Search for a target Young's modulus among crystals that contain nitrogen

This section searches 12 crystals that contain nitrogen for a crystal with a Young's modulus of 385.96 GPa, allowing a deviation of 20.00 GPa. Calculations with PET-OMAD-S in UPET 0.3.1 are carried out for one candidate after another.

Earlier calculations give the formation energy of each candidate, as listed in the following table.

```
candidate,structure,formation energy (eV/atom)
Y2InN3,I4/mmm,-1.19
Hf4TiN5,C2/m,-1.93
Zr3HfC3N,R3m,-1.25
Ta2NbN3,Imm2,-1.36
AlB5Sb3N3,Pm,0.16
AlGaPN,P222_1,-0.53
TaVN2,Imm2,-1.35
Ca4InAuN2,Amm2,-0.79
Hf6CN5,C2/m,-1.82
WMo3N4,P-6m2,-0.59
Ga2In2As3N,Fmm2,-0.16
Y2Sc2InN5,R3m,-1.52
```

Earlier results for crystals that contain nitrogen show that those with a higher formation energy mostly have a lower Young's modulus. This guides the choice of candidates.

The search begins with Ca4InAuN2, and the calculation gives 67.03 GPa. Because the last result is too low, the search moves to a crystal with a lower formation energy, namely Hf4TiN5 (-1.93 eV/atom). The result is 379.08 GPa. That result is within the tolerance, so this is the crystal that was sought.